### Screening crystals of four elements by longitudinal speed of sound

Which of 13 crystals of four elements has a longitudinal speed of sound of 5.217 km/s, within 0.200 km/s? We calculate the longitudinal speed of sound one candidate at a time with PET-OMat-S in UPET. We start from the known mean atomic mass of all candidates:

| candidate | structure | mean atomic mass (u) |
|---|---|---|
| TiCoPt3Si10 | R3m | 64.86 |
| NaLiTi2O4 | C2/m | 23.71 |
| AlTlSeS | P4/mmm | 85.60 |
| Ga2InBSb4 | Pmm2 | 94.01 |
| Zn8Te3Se4S | P3m1 | 78.36 |
| TiCoNi3Si10 | R3m | 37.58 |
| MgCd5Te3Se3 | P3m1 | 100.51 |
| Hf2TiVO8 | C2/m | 48.65 |
| HfTaW2Si4 | Pm | 104.93 |
| MgCd2Se2S | Cmc2_1 | 73.19 |
| ScAlGa2N4 | P-4m2 | 33.43 |
| Zr2Ti3MoN6 | Cm | 42.17 |
| Be4CdSe3S2 | I-4m2 | 44.95 |

Earlier results for crystals of four elements show that those with a higher mean atomic mass mostly have a lower longitudinal speed of sound. We use this to guide the choice. We start with Zn8Te3Se4S, which gives 3.989 km/s. The value lies below the target, so the next candidate has a lower mean atomic mass: TiCoPt3Si10 at 64.86 u, giving 5.172 km/s. With this the target 5.217 km/s is reached, and this crystal is our answer. The search uses two runs.